At which pressure does the minimum direct gap of PHF2 (P2_12_12_1) reach 3.9 eV, within 0.1 eV? To answer this I ran calculations with HSE06@PBE in GPAW 26.7.0. For the structures themselves, I relied on an earlier relaxation with r2SCAN+D3(BJ). Only the settings 0, 1.5, 3 and 6 GPa can be run, and no values in between.

At 0 GPa, the first calculation gave 4.3 eV.
With the extreme setting of the first run giving too high a result, every remaining candidate lay on a single side of it. Of these, 3 GPa was tried next, and the calculation returned 3.6 eV.
The last two runs, joined by a straight line, suggest about 1.7 GPa. At 1.5 GPa, the nearest setting available, the result was 3.9 eV.
With this result the target is met within the tolerance, after three runs.